Using PBEsol in VASP, I look for the biaxial strain in the (001) plane at which the density of CuBiO2 (P2_1/m) equals 8.004 g/cm³, within 0.006 g/cm³. You can choose among -2.25, -1.5, -0.75 and 0 %, since these are the settings at which runs can be done.

The first calculation is at 0 %. It gives 7.962 g/cm³. With the value too low, I look at what we know: stretching a crystal usually lowers its density. This points me to -1.5 %, and that run gives 8.046 g/cm³. Drawing a straight line through the last two results, I expect the target near -0.75 %. I run the closest available setting, -0.75 %, and get 8.004 g/cm³. Close enough: the search finishes here, after three runs in total.